Calculations with GFN1-xTB in tblite 0.8.0 are used to find a strain along [0001] under uniaxial stress for Ge3Sn (P3m1). At that setting, the volume per atom should equal 25.99 Å³ within 0.02 Å³. Runs are possible at -2.4, -1.2, 0, +1.2 and +2.4 %, and at no other setting.

A first calculation at +2.4 % yields 26.42 Å³. So far the result is too high. It is known that stretching a crystal usually gives it more volume. The search therefore moves to 0 %. The value there is 26.26 Å³.

The step was in the right direction but too small. The next setting is −2.4 %. There the value is 25.99 Å³. That value falls within the tolerance, and the search stops here.